Target: a density of 6.132 g/cm³ for GaIn3Cu4O8 (P-3m1), within 0.010 g/cm³. To get there, the biaxial strain in the (0001) plane is changed and each run is calculated in MACE with MACE-MPA-0. Runs can be done only at -0.75, 0, +0.75 and +1.5 %.

The first setting tried is 0 %, which gives 6.058 g/cm³. So far the value is too low. Known from physics: stretching a crystal usually lowers its density. Next run uses −0.75 % and gives 6.125 g/cm³. Target reached, and the search ends after two runs.